## Locating the wanted band gap among crystals with the wurtzite structure

Which of 12 crystals with the wurtzite structure has a band gap of 3.47 eV, within 0.10 eV? Candidates are calculated one at a time with PBE0 in VASP 6.6.1. Before these calculations, each structure was relaxed with PBEsol. Known mean atomic mass for all candidates:

```
candidate  mean atomic mass (u)
SiC                          20
BN                           12
MgSe                         52
InAs                         95
HgTe                        164
AgI                         117
GeC                          42
SnC                          65
CuI                          95
GaP                          50
InP                          73
CdS                          72
```

Within crystals with the wurtzite structure, candidates with a higher mean atomic mass have mostly shown a smaller band gap in earlier results, which directs the selection.

Starting with BN, the result is 7.29 eV. Next, with a higher mean atomic mass: AgI (117 u), giving 3.21 eV. The result lies below the target, so the search moves to a lower mean atomic mass. CuI, at 95 u, gives 3.44 eV. This is the crystal being looked for. The search ends after three runs.